I wanted to find the share of S replaced by Se at which the band gap of ZrHf2S6 (single layer) reaches 1.02 eV, within 0.04 eV, using r2SCAN calculations in VASP 6.6.1. The geometries come from a prior relaxation with PBEsol. In this setup, runs are possible only at 0, 16.7, 58.3, 91.7 and 100 %.

At 100 %, the first result was 0.76 eV. Because the first result was too low at the extreme setting, only one side of the range is left to search. I took 91.7 % next and obtained 0.79 eV. The linear estimate from the two latest runs is 28.1 %. Taking the nearest setting, 16.7 %, I obtained 1.33 eV. From a straight line through the last two runs I expected the target near 59.8 %. The run at 58.3 %, the nearest setting, gave 0.99 eV. The result lies within the tolerance of the target, so no further runs are needed.